The question is which of 9 crystals that contain tantalum has a band gap of 3.707 eV, to within 0.200 eV. To answer it, we calculate the band gap candidate by candidate, using PBE in GPAW 26.7.0. Before these calculations, the crystal structures had been relaxed with a different method, LDA. The mean atomic mass is already known for every candidate. Here it is:

```
candidate           mean atomic mass (u)
ZrTa3Si4 (Pmm2)                    93.30
TaRuO4 (Cmmm)                      57.67
TaNbVC3 (P3m1)                     60.14
NaLiTa2O6 (R3)                     48.78
Li2TaNbO6 (C2/c)                   38.37
LaYTa2O8 (P2)                      59.81
ScTaSi2O8 (I-4m2)                  34.17
Li2TaNbO6 (P4/mmm)                 38.37
TaGeC2 (P6_3mc)                    69.40
```

Earlier results tell us something useful about crystals that contain tantalum: when the mean atomic mass is higher, the band gap is mostly smaller. This guides which candidate we pick.

First we calculate TaRuO4 and get a band gap of 0.000 eV.

That is too low, so next we try a crystal with a lower mean atomic mass: Li2TaNbO6 (C2/c), whose mean atomic mass is 38.37 u. It gives 3.737 eV.

So this is the crystal we were looking for, and the search stops here after two runs.